The question is at which share of Ge replaced by Si the bulk modulus of SrEuGe4 (I-4m2) reaches 43.82 GPa, within 0.50 GPa, and PET-OMat-S calculations in UPET are used to find it. The calculations can only be done at 0, 25, 50 and 75 %, not at values in between.

The first run, at 75 %, gives 53.24 GPa. The first run used the setting at the very end of the range, and its result was too high, so the search continued with the settings on the only side left, beginning with 50 %. It gave 50.96 GPa. The change was in the right direction, though not enough of it, so the next run continues to 0 %. The result is 43.61 GPa. That is within the tolerance of the target, so the search stops here.